The goal is a volume per atom of 21.516 Å³ for Si (Cmcm), within 0.030 Å³. We look for the biaxial strain in the (001) plane that gives it. The runs use SCC-DFTB in DFTB+. The catch is that runs exist for -2.25, -1.5, -0.75 and 0 % and for nothing in between.

The search begins at 0 %, which gives 21.989 Å³. Right now we are too high. From physics, stretching a crystal usually gives it more volume. So the next run should use -1.5 %. That run gives 21.535 Å³. That is close enough to the target. The search took two runs.